# The band gap of crystals of space group I4/mcm that contain fluorine and selection of a candidate with the target value

Which of 10 crystals of space group I4/mcm that contain fluorine has a band gap of 0.84 eV, within 0.20 eV, was determined by calculating the band gap of the candidates one by one with PBE in GPAW 26.7.0. Earlier calculations provide the volume per atom for every candidate. These values are given below.

| candidate | volume per atom (Å³) |
|---|---|
| CsPbF3 | 23.1 |
| AlTlF4 | 14.7 |
| SrPdF4 | 15.8 |
| AgAuF4 | 15.8 |
| CsAgF3 | 19.0 |
| NaHF2 | 10.4 |
| BaPdF4 | 18.1 |
| LiHF2 | 8.1 |
| KGaF4 | 15.9 |
| PdPbF4 | 16.3 |

For crystals of space group I4/mcm that contain fluorine, earlier results indicate that the band gap is mostly smaller when the volume per atom is larger. This relation was applied in selecting the candidates. The first candidate was AgAuF4, for which a band gap of 1.06 eV was obtained. This result is too high, so a crystal with a larger volume per atom was chosen next: PdPbF4, whose volume per atom is 16.3 Å³. It gave 0.89 eV. This crystal is therefore the one that was sought, and the search was ended.